The task is to determine the strain along [11-20] under uniaxial stress at which the band gap of HfSeS (P3m1) reaches 0.417 eV, within 0.007 eV. This is addressed by calculations with PBE+D3(BJ) in GPAW 26.7.0. Only the following settings can be evaluated: -1, 0, +1 and +2 %.

The first run, at 0 %, gives 0.542 eV. Since the result exceeds the target and the direction is not yet known, a further run is made at −1 %, giving 0.417 eV. This satisfies the tolerance, and the search is concluded.